Tuning the lattice parameter a of WMo3Se2S6 (Cm) by pressure

This run series determines the pressure at which the lattice parameter a of WMo3Se2S6 (Cm) reaches 24.8654 Å, within 0.1000 Å. Each run is a PBE+D3(BJ) calculation in VASP 6.6.1. Calculations are restricted to the settings 0, 2, 4 and 6 GPa.

A first calculation is made at 0 GPa. It returns 25.1264 Å. The current value is too high. It is known that pressure usually shortens the lattice parameters. The search therefore moves to 2 GPa, which gives 24.5935 Å. The results for the neighbouring settings 0 GPa and 2 GPa enclose the target of 24.8654 Å. Both lie outside the tolerance. The workflow reports 0 GPa as the closest, with 25.1264 Å. A straight line through the two results crosses the target at about 1.0 GPa.